## Screening crystals of space group P2_1/m by mean nearest-neighbour distance

Here we go through 15 crystals of space group P2_1/m, calculating the mean nearest-neighbour distance of one at a time with PET-OMat-S in UPET 0.3.1, until one reaches 2.50 Å within 0.03 Å.

Each candidate's mean atomic mass is available in advance, as listed below.

```
candidate,mean atomic mass (u)
HfSi2N4,41.5
NaGeI3,95.3
Sc3InN4,38.2
Sc2GaInN4,41.3
ZrHfCoP,89.9
ZrSi2N4,29.1
CoNiPd2Pt2,120.1
NiPdGe2,77.6
CoNi2PtSi4,60.5
Y2TiCuO6,38.5
Ag3SiP7,51.7
SiGe2P4,42.5
ZrTa2C3,81.5
ZrHfO4,55.6
Ga2InN3,49.4
```

In earlier results for crystals of space group P2_1/m, a higher mean atomic mass usually came with a larger mean nearest-neighbour distance. The search makes use of this. The search begins with ZrTa2C3. Its calculated mean nearest-neighbour distance is 2.25 Å. This is too low, so we go to a crystal with a higher mean atomic mass: NaGeI3, whose mean atomic mass is 95.3 u. It gives 2.86 Å. A straight line through the last two results puts the target at a mean atomic mass of about 87.2 u. Of the crystals left, ZrHfCoP comes nearest, at 89.9 u, and gives 2.48 Å. This is the crystal we were after, which ends the search after three runs.